The question here is which strain along [010] under uniaxial stress brings the minimum direct gap of MgCu2SiSe2S2 (Fmm2) to 1.583 eV, within 0.007 eV. We answer it with r2SCAN+D3(BJ) calculations in GPAW 26.7.0. These calculations start from structures that had already been relaxed with another method, r2SCAN. The choice is limited to the settings that can actually be calculated, namely 0, +1, +2 and +3 %.

A first calculation at 0 % yields 1.667 eV. The opening run sat at one end of the range of settings, and its value was too high. With only one direction left to explore, we move to +2 %, which produces 1.579 eV. With this result inside the tolerance, the search is complete after two runs.